Our task is to find, among 12 films with (010) faces, a crystal with a surface energy of 0.283 J/m², within 0.050 J/m². Each candidate is calculated in turn with PET-OMat-S+D3(BJ), using UPET. Before starting, we list the mean nearest-neighbour distance of each candidate, which is known from earlier calculations.

| candidate | crystal structure | film | mean nearest-neighbour distance (Å) |
|---|---|---|---|
| AlGa3As2P2(010) | Cm | 5.9 Å | 2.38 |
| GaInN2(010) | Pmc2_1 | 5.9 Å | 1.97 |
| GaInAsP(010) | Cm | 6.2 Å | 2.45 |
| BaCl2(010) | Pnma | 7.0 Å | 3.02 |
| Al4GaSb4As(010) | Cm | 8.7 Å | 2.58 |
| ZnCdSe2(010) | Pmc2_1 | 21.6 Å | 2.50 |
| FeAs2(010) | Pnnm | 14.7 Å | 2.33 |
| AlGaInP3(010) | Cm | 4.0 Å | 2.35 |
| LaAsTe(010) | Pnma | 6.2 Å | 2.91 |
| AlGaIn3As3N2(010) | Cm | 5.8 Å | 2.16 |
| ZnCd2Hg3Te3S3(010) | Cm | 6.5 Å | 2.53 |
| Zn2Hg3Te4Se(010) | Cm | 9.0 Å | 2.62 |

Our choice is guided by earlier results for films with (010) faces, in which a larger mean nearest-neighbour distance mostly went along with a lower surface energy.

We start with ZnCdSe2(010), whose surface energy comes out as 0.458 J/m². Since the result is too high, Zn2Hg3Te4Se(010) comes next. Its mean nearest-neighbour distance of 2.62 Å is larger. The calculation gives 0.309 J/m². That falls within the tolerance, so the search ends here with this crystal after two runs.